## Searching crystals that contain molybdenum for one with the wanted density of states near the Fermi level

Among 14 crystals that contain molybdenum, the aim was to find one whose density of states near the Fermi level is 0.63 states/eV per atom, give or take 0.04 states/eV per atom. Each candidate was calculated in turn with RPBE, using VASP. For the geometries, I used structures that had been relaxed with PBE beforehand. The table below lists each candidate together with its mean atomic mass, known beforehand.

```
candidate    structure  mean atomic mass (u)
PdMoGe           P-62m                  91.7
Na2ReMoO6          R-3                  42.4
TaMoN2           P-6m2                  76.2
NbCo6Mo         P4/mmm                  67.8
MoSiGe            Cmmm                  65.6
Ru2Mo      cubic Laves                  99.4
AlCo6Mo         P4/mmm                  59.6
TiMoN2            P3m1                  43.0
NbMoN2        P6_3/mmc                  54.2
WMoN2            P-6m2                  77.0
MoSiC2             R3m                  37.0
ZrMoN2           P-6m2                  53.8
Zn2CoMo         P4/mmm                  71.4
TaCo6Mo         P4/mmm                  78.8
```

Among crystals that contain molybdenum, a higher mean atomic mass usually goes with a higher density of states near the Fermi level, at least in earlier results. That steered which candidates I picked.

First up was PdMoGe, at 0.87 states/eV per atom. That is too high, so the next candidate had a lower mean atomic mass: TaCo6Mo, at 78.8 u. It gave 0.85 states/eV per atom. With the result too high, I turned to MoSiGe, which has a lower mean atomic mass (65.6 u), and obtained 0.14 states/eV per atom. A straight line through the last two results puts the target at a mean atomic mass of about 74.7 u. Of those left, TaMoN2 comes nearest with 76.2 u, and it gave 0.41 states/eV per atom. With the result too low, I turned to WMoN2 (P-6m2), which has a higher mean atomic mass (77.0 u), and obtained 0.57 states/eV per atom. No luck, I'm sorry to say. The search is done, and whilst the results and the guiding rule suggest a mean atomic mass somewhere from 77.0 u to 78.8 u, there isn't an untried candidate within those bounds. Of everything tested, WMoN2 (P-6m2) came nearest, at 0.57 states/eV per atom.